For Sn2P2O7 (P2_1/c), we look for the biaxial strain in the (001) plane that brings the minimum direct gap to 3.42 eV, to within 0.01 eV, using LDA calculations in CP2K 2026.2. The structures used here had been relaxed beforehand with a different method, PBEsol. The available settings are limited to -1.5, 0, +1.5 and +3 %.

At 0 %, the first result is 3.35 eV.

The result falls short of the target. To see which way to go, a second run at +3 % follows, giving 3.51 eV.

A straight line through the last two runs reaches the target at about +1.3 %. The nearest available setting is +1.5 %, which gives 3.42 eV.

That falls within tolerance, which finishes the search in three runs.